We have 17 films with (11-20) faces and want one with a surface energy of 1.6 J/m², allowing 0.1 J/m². Calculations with MACE-MPA-0+D3(BJ) in MACE are made for one candidate at a time. Earlier calculations have already provided the mean nearest-neighbour distance for all candidates. They are collected in the following table.

\begin{tabular}{lrrr}
\hline
candidate & crystal structure & film & mean nearest-neighbour distance (Å) \\
\hline
Mg2ZnCdO4(11-20) & P3m1 & 5.0 Å & 1.9617 \\
AlInP2(11-20) & R3m & 8.0 Å & 2.3859 \\
Al2SbP(11-20) & P3m1 & 6.1 Å & 2.4078 \\
MgCdSe2(11-20) & R3m & 4.3 Å & 2.5299 \\
Al3P2N(11-20) & P3m1 & 5.4 Å & 2.0830 \\
Al2CS(11-20) & P3m1 & 6.9 Å & 2.0010 \\
Al2TeC(11-20) & R3m & 5.4 Å & 2.0926 \\
Al5As3P2(11-20) & R3m & 5.9 Å & 2.3677 \\
MgZnO2(11-20) & R-3m & 4.6 Å & 2.0835 \\
MgCdSeS(11-20) & P3m1 & 6.3 Å & 2.4630 \\
LaMg2TaO6(11-20) & R-3 & 8.4 Å & 2.0152 \\
ScAlN2(11-20) & R-3m & 4.6 Å & 2.0340 \\
ZnHgSeS(11-20) & R3m & 6.1 Å & 2.3943 \\
AlInO3(11-20) & R3c & 7.8 Å & 1.9139 \\
AlP(11-20) & wurtzite & 7.7 Å & 2.3149 \\
GaAlN2(11-20) & P3m1 & 4.8 Å & 1.8469 \\
MgZnSeS(11-20) & P3m1 & 8.1 Å & 2.3699 \\
\hline
\end{tabular}

A useful guide comes from earlier results for films with (11-20) faces. Those with a larger mean nearest-neighbour distance mostly have a lower surface energy, so we pick candidates with this in mind. Starting with Al2TeC(11-20), we obtain 0.9 J/m². This is too low, so we turn to a crystal with a smaller mean nearest-neighbour distance: AlInO3(11-20), whose mean nearest-neighbour distance is 1.9139 Å. It gives 1.6 J/m². This crystal meets the requirement, which completes the search.